The question was at which biaxial strain in the (110) plane the mean nearest-neighbour distance of HfSi2SnO8 (I-4m2) reached 1.7262 Å, within 0.0008 Å. I answered it with calculations using SevenNet-l3i5 in SevenNet. I was limited to runs at -2, -1, 0, +1 and +2 %, so no intermediate settings were tried.

The starting point was −1 %, and the run there gave 1.7184 Å. The result so far was too low, and stretching a crystal usually moves its atoms apart. That pointed to 0 % as the next setting, which gave 1.7224 Å. The last two runs, joined by a straight line, pointed to about +1.0 %. The closest setting I could use was +1 %, and it gave 1.7264 Å. The result was within the tolerance, which ended the search after three runs.